Screening crystals of four elements by formation energy

Question: which of the 11 crystals of four elements reaches a formation energy of -0.99 eV/atom, within 0.05 eV/atom? It is answered by calculating one candidate at a time with PBE in VASP 6.6.1. The mean nearest-neighbour distance of each candidate is known from earlier calculations:

| candidate | mean nearest-neighbour distance (Å) |
|---|---|
| ZrTi2NbB8 (Cmmm) | 1.980 |
| Mg2ZnCdS4 (I-42m) | 2.417 |
| SrScCuS3 (Cmcm) | 2.475 |
| Ti4P2IBr (P-6m2) | 2.573 |
| HfTa4NbC4 (C2/m) | 2.197 |
| AlInAsP (Pmm2) | 2.476 |
| Rb4MoSeS3 (R3m) | 2.817 |
| KScTi2O6 (Amm2) | 1.968 |
| Al4AsPTe3 (P-6m2) | 2.626 |
| In5PS4Cl2 (Amm2) | 2.607 |
| CoNi6PtSi4 (Pm) | 2.324 |

Since earlier results for crystals of four elements mostly pair a larger mean nearest-neighbour distance with a higher formation energy, this trend directs the search. The first candidate is Al4AsPTe3, with a formation energy of 0.10 eV/atom. To bring the value down, HfTa4NbC4 is taken next, since its mean nearest-neighbour distance is smaller (2.197 Å). The result is -0.73 eV/atom. A straight line through the last two results puts the target at a mean nearest-neighbour distance of about 2.063 Å. Of the crystals left, ZrTi2NbB8 comes nearest (1.980 Å) and gives -0.96 eV/atom. Here the crystal meets the target of -0.99 eV/atom, and no further candidates need checking.